## ZnSe (P6_3mc): volume per atom as controlled by strain along [11-20] under uniaxial stress

Using PBEsol in the unnamed code, the strain along [11-20] under uniaxial stress was adjusted from run to run to bring the volume per atom of ZnSe (P6_3mc) to 22.122 Å³, within 0.010 Å³. The available settings are limited to -2.4, -1.6, -0.8 and 0 %.

The search begins at 0 %, which yields 22.351 Å³.

The current value is too high, and stretching a crystal usually gives it more volume. The search therefore continued with -0.8 %, which produced 22.276 Å³.

Drawing a straight line through the last two results puts the target near -2.44 %. At -2.4 %, the nearest setting available, the value is 22.127 Å³.

This meets the target within the tolerance, and the search finished after three runs.